Among 13 crystals that contain nitrogen, one with a density of 4.41 g/cm³, within 0.30 g/cm³, is wanted. Calculations with PET-MAD-S 1.6 in UPET treat one candidate at a time. We know the mean atomic mass of all candidates beforehand. It is given in the table.

| candidate | structure | mean atomic mass (u) |
|---|---|---|
| Ga5Sb4N | I-4 | 85 |
| Ti2N2O | I4/mmm | 28 |
| Sc3GaN4 | Pmm2 | 33 |
| Lu3InN4 | C2/c | 87 |
| ZnSnN2 | Ima2 | 53 |
| NbMoCN | P6_3mc | 54 |
| Zr4AlSiN2 | P-6m2 | 56 |
| Ta4CN | P-3 | 125 |
| GaAlN2 | P3m1 | 31 |
| Al2Ga3As3N2 | Imm2 | 52 |
| YAl5N6 | P-3m1 | 26 |
| Sc4GaN5 | R-3m | 32 |
| HfTi5CN5 | Cm | 42 |

The choice is guided by a trend seen in earlier results for crystals that contain nitrogen. In these, the density is mostly higher where the mean atomic mass is higher.

Starting with Ta4CN, we obtain 15.33 g/cm³. The value lies above the target. A lower mean atomic mass is called for, and Ti2N2O, at 28 u, gives 3.28 g/cm³. A linear estimate gives a mean atomic mass of about 37 u for the target. Of the candidates left, Sc3GaN4 lies closest, at 33 u. It gives 4.23 g/cm³. The tolerance is satisfied. The search ends with this crystal.